Which thickness of a film with (001) faces gives MgSiO3 (C2/m) a mean nearest-neighbour distance of 1.7078 Å, within 0.0005 Å? Runs with PBE in VASP settle it. No setting other than 5.6, 11.1, 16.7 and 22.2 Å can be run.

We start at 16.7 Å and obtain 1.7066 Å. Since one run cannot tell which way raises the value, the next run is at 5.6 Å, giving 1.6976 Å. The value moved away from the target, so we turn around and try 22.2 Å, which gives 1.7079 Å. The result is close enough to 1.7078 Å, and the search ends here.